The task was to determine at which pressure AlGaCu2O4 (P2/m) has a mean nearest-neighbour distance of 1.8810 Å to within 0.0010 Å. I answered it with PBE+D3 runs in CP2K 2026.2. In this setup, runs are possible only at 0, 2.5, 5, 7.5 and 10 GPa.

Starting point: 0 GPa, result 1.9043 Å.

The value so far is too high. Since pressure usually brings the atoms closer together, I moved to 5 GPa, which gave 1.8887 Å.

The linear estimate from the two latest runs is 7.5 GPa. Taking the nearest setting, 7.5 GPa, I obtained 1.8816 Å.

The result lies within the tolerance of the target, so no further runs are needed.